The target is a surface energy of 1.4 J/m², within 0.1 J/m². The candidates are 16 films with (11-20) faces. Each run uses r2SCAN in VASP on one candidate. The following table gives the mean nearest-neighbour distance of each candidate. The values come from earlier calculations.

```
candidate,crystal structure,film,mean nearest-neighbour distance (Å)
NaLuS2(11-20),R-3m,7.7 Å,2.619
InBP2(11-20),R3m,7.3 Å,2.087
MgBeHgS3(11-20),P3m1,5.8 Å,2.235
Sn3TeSeS(11-20),P3m1,6.4 Å,2.669
CoPtO2(11-20),R-3m,5.6 Å,1.885
GaInAs2(11-20),R3m,4.2 Å,2.451
Cd2HgTe2Se(11-20),P3m1,6.8 Å,2.708
Si3C(11-20),P3m1,6.7 Å,1.966
ZnAlAsSe(11-20),R3m,4.0 Å,2.378
ScInO3(11-20),R3m,6.8 Å,2.021
SrAlSi(11-20),P-6m2,6.4 Å,2.709
MgCd2Te2Se(11-20),P3m1,4.5 Å,2.645
MgZnO2(11-20),P3m1,6.5 Å,1.908
AlGaInAs3(11-20),P3m1,4.2 Å,2.430
ScBC(11-20),P6_3/mmc,7.3 Å,1.903
NaSbO3(11-20),R-3,5.3 Å,1.987
```

Within films with (11-20) faces, the surface energy is mostly lower where the mean nearest-neighbour distance is larger. This rule from earlier results directs the search. The first run is for AlGaInAs3(11-20). It gives 0.5 J/m². This is below the target. The next crystal is Si3C(11-20), whose mean nearest-neighbour distance of 1.966 Å is smaller. It gives 0.8 J/m². The target is higher than this. A smaller mean nearest-neighbour distance is needed. CoPtO2(11-20), with 1.885 Å, yields 2.0 J/m². A linear estimate from the last two results gives a mean nearest-neighbour distance of about 1.925 Å. The closest remaining candidate is MgZnO2(11-20), with 1.908 Å. Its result is 1.4 J/m². The result matches the target of 1.4 J/m² within the tolerance. The search ends with this crystal.